Crystals of space group Pbam screened by maximum zone-centre phonon frequency without LO shift

This search looked for a crystal among 8 crystals of space group Pbam whose maximum zone-centre phonon frequency without LO shift came to 567 cm⁻¹ within 10 cm⁻¹, calculating each candidate in turn with PBE in the unnamed code. The mean nearest-neighbour distance of each candidate was known from earlier calculations and is listed in the table below.

| candidate | mean nearest-neighbour distance (Å) |
|---|---|
| TiCd2O4 | 2.070 |
| Nb2Pd3Te8 | 2.669 |
| Nb2S5 | 2.293 |
| HfCd2O4 | 2.147 |
| Cd2SnO4 | 2.157 |
| Nb2Pd3S8 | 2.372 |
| Cd2SiO4 | 1.958 |
| Ca2SnO4 | 2.179 |

In earlier results for crystals of space group Pbam, those with a larger mean nearest-neighbour distance had mostly shown a lower maximum zone-centre phonon frequency without LO shift. The candidates were selected on this basis.

1. The first candidate was Nb2S5, with a maximum zone-centre phonon frequency without LO shift of 479 cm⁻¹.
2. A result that low called for a smaller mean nearest-neighbour distance. The next candidate, Cd2SnO4, with a mean nearest-neighbour distance of 2.157 Å, gave 567 cm⁻¹.

This was the crystal that had been looked for, and the search ended.